### Density of LaPtBi (half-Heusler) as a function of share of Bi replaced by Sb

At which share of Bi replaced by Sb does the density of LaPtBi (half-Heusler) reach 10.16 g/cm³, within 0.07 g/cm³? Calculations with PBEsol in the unnamed plane-wave code answer this question. At present, runs can be set up at 0, 25, 50, 75 and 100 % only.

At 25 %, the first run gives 10.81 g/cm³. Since the value is too high and the direction is not yet known, a second run follows at 0 %, giving 11.14 g/cm³. A straight line through the last two runs reaches the target at about 74 %. The nearest available setting is 75 %, which gives 10.13 g/cm³. That is close enough to 10.16 g/cm³, so the search stops after three runs.